**Tuning the band gap of GaP (wurtzite) by strain along [0001] under uniaxial stress**

At which strain along [0001] under uniaxial stress does the band gap of GaP (wurtzite) reach 1.67 eV, within 0.01 eV? r2SCAN calculations in GPAW 26.7.0 answer this. The entries for this crystal cover -2.4, -1.6, -0.8 and 0 % and no other settings.

First run: 0 %, giving 1.74 eV.

Because the first run, at the end of the range, gave too high a value, all remaining candidates lie on one side. The next is −0.8 %, with a result of 1.66 eV. This satisfies the tolerance. No more settings are tried.